## Finding the strain along [1-100] under uniaxial stress that gives MoSe2 (R3m) a desired volume per atom

To find out which strain along [1-100] under uniaxial stress gives MoSe2 (R3m) a volume per atom of 21.395 Å³, within 0.008 Å³, we carry out a series of rVV10 calculations in the unnamed code. Calculations are available only at the following settings: 0, +0.5, +1 and +1.5 %.

We begin at +0.5 % and obtain 21.347 Å³.

The value so far is too low. Since stretching a crystal usually gives it more volume, the next setting to try is +1 %, which gives 21.400 Å³.

The result lies within the tolerance of the target value, so no further runs are needed.